## TiBrN (Pmmn): adjusting strain along [001] under uniaxial stress to reach a set density

At what strain along [001] under uniaxial stress does TiBrN (Pmmn) have a density of 4.57 g/cm³, within 0.01 g/cm³? vdW-DF-C09 runs in SIESTA are used to find out. Runs are possible only at -4.5, -3, -1.5 and 0 %.

Run one: 0 %, giving 4.46 g/cm³.

Because stretching a crystal usually lowers its density, a value that is too low calls for a move toward −3 %. There the result is 4.57 g/cm³. This lies within the tolerance. Done in two runs.